# Which of the crystals of space group Pmm2 has the wanted volume per atom

Calculations with PBEsol, run in VASP, are used here to find which of 14 crystals of space group Pmm2 has a volume per atom of 29.96 Å³, within a tolerance of 0.80 Å³, testing one candidate at a time. To guide the choice, the table below gives the mean atomic mass of each candidate, which is known in advance.

```
candidate    mean atomic mass (u)
Si11Sn                       35.6
Al8CuRuMo2                   47.7
Cs2Pb2Br3F3                  97.7
ScPb2BiO6                    76.4
Al4SbAs2N                    49.2
GaIn3SbP3                    78.6
FeCoNiPd                     70.0
Al5NiAg2                     51.2
Ti3TaN4                      47.6
CuAuPdSn                    121.4
BaMnTeS                      88.0
Al2In2SbAs3                  78.8
TiCr2MoN4                    38.0
ZnCu3O4                      40.0
```

Previous results for crystals of space group Pmm2 point to a pattern. Those with a higher mean atomic mass tend to have a larger volume per atom, and this pattern steers the search.

Starting with GaIn3SbP3, we find a volume per atom of 25.92 Å³. Too low, so we move to a higher mean atomic mass. The choice is BaMnTeS, whose mean atomic mass is 88.0 u, and its result is 28.04 Å³. A straight line through the last two results puts the target at a mean atomic mass of about 96.5 u. Of the candidates left, Cs2Pb2Br3F3 comes nearest (97.7 u), and it gives 31.26 Å³. That is where the search ends without a match. Judging by the results so far and the rule that guided the search, the crystal we are after should have a mean atomic mass between 88.0 u and 97.7 u, yet none of the candidates not yet tried falls in that range. The closest result, 31.26 Å³, came from Cs2Pb2Br3F3.